**Target lattice parameter a of LaInN2 (P4/mmm): scan over pressure**

This search looked for the pressure at which LaInN2 (P4/mmm) had a lattice parameter a of 3.492 Å, within 0.005 Å. All runs used r2SCAN in VASP. The available settings were 0, 3, 6 and 12 GPa, and no runs were made at other values.

The first run, at 0 GPa, gave 3.587 Å. The result was too high, and it is known that pressure usually shortens the lattice parameters. The search therefore moved to 6 GPa, which gave 3.533 Å. A straight line through the last two runs reached the target at about 10.6 GPa. The nearest available setting was 12 GPa, which gave 3.489 Å. The value fell within the tolerance around the target of 3.492 Å, which ended the search.